Which of 13 crystals of two elements has an effective hole mass of 2.05 mₑ, within 0.05 mₑ? We calculate the effective hole mass for one candidate at a time, with vdW-DF-cx in SIESTA. Here is the band gap of each candidate, as known from earlier calculations.

| candidate | structure | band gap (eV) |
|---|---|---|
| MgF2 | fluorite | 6.2 |
| Si3N4 | P6_3/m | 4.1 |
| NaBr | rock salt | 4.4 |
| MgSe | rock salt | 2.1 |
| AlN | wurtzite | 4.2 |
| RbH | rock salt | 2.9 |
| Li3P | P6_3/mmc | 0.7 |
| Se2C | Pnma | 2.2 |
| Ga3Ru | P4_2/mnm | 0.4 |
| BaO | P4/nmm | 3.3 |
| TiO2 | I4_1/amd | 2.0 |
| GaN | wurtzite | 1.8 |
| CaBr2 | Pnnm | 4.5 |

Earlier results for crystals of two elements show that those with a larger band gap mostly have a larger effective hole mass. We use this to guide the choice.

The search begins with MgSe, at an effective hole mass of 0.36 mₑ. This is too low. So we pick a crystal with a larger band gap: MgF2, with 6.2 eV. It gives 2.03 mₑ. That matches the target of 2.05 mₑ, and we stop here after two runs.